Among 10 crystals of three elements, which one has a density of 8.3 g/cm³ to within 0.1 g/cm³? We calculate the density with GFN1-xTB in tblite, taking one candidate at a time. Before the search begins, the mean atomic mass is known for all candidates. The values are listed below.

| candidate | mean atomic mass (u) |
|---|---|
| Cu2HgI4 (I-42m) | 119.33 |
| Ga3In4As7 (R3m) | 85.21 |
| ZnPb3Se4 (R-3m) | 125.36 |
| Si2PbN4 (P2_1/m) | 45.63 |
| B3PN2 (I-4m2) | 15.24 |
| B5As2P3 (R3m) | 29.68 |
| SiGe5Sn2 (Fmm2) | 78.58 |
| V4CN3 (Pmmm) | 32.23 |
| Si6SnPb (R3m) | 61.80 |
| ZrV4N5 (I4/mmm) | 36.50 |

To guide the choice, we rely on earlier results for crystals of three elements: in these, a higher mean atomic mass is mostly found together with a higher density.

Starting with Si6SnPb, we obtain a density of 4.2 g/cm³.

To raise the value, the next candidate is ZnPb3Se4, with a higher mean atomic mass, namely 125.36 u. Its result is 8.4 g/cm³.

This time the target is met. ZnPb3Se4 gives 8.4 g/cm³, found after two runs.